Finding the number of layers at which ZrS2 (CdI2 type) reaches a given electron affinity

At which number of layers does the electron affinity of ZrS2 (CdI2 type) come to 5.40 eV, to within 0.01 eV? We answer this question with PBE+D3(BJ) calculations in VASP. Only the settings 1, 2, 3 and 5 layers may be used for runs. Intermediate values are not accessible.

A first calculation at 5 layers gives a value of 5.42 eV. The first run was made at the extreme setting, and the value obtained is too high. Only settings on one side remain, so 2 layers is taken next. It gives 5.36 eV.

The target lies between the results at 2 layers and 5 layers. We therefore try 3 layers, which lies between them, and obtain 5.39 eV. This lies within the tolerance of the target, and the search ends here after three runs.